# Search over biaxial strain in the (10-10) plane for the mean nearest-neighbour distance of Cs3AgO (P6_3/mmc)

Target: a mean nearest-neighbour distance of 3.0080 Å for Cs3AgO (P6_3/mmc), to within 0.0020 Å. Variable: biaxial strain in the (10-10) plane. Calculations: MACE-MPA-0+D3(BJ), MACE. Calculations are available only at -3, -2, -1 and 0 %.

The first run, at 0 %, gives 3.0379 Å.

It is known that stretching a crystal usually moves its atoms apart. As the value so far is too high, the search continued with -2 %. The result was 3.0077 Å. The deviation from the target 3.0080 Å is within the tolerance, so the search stops here.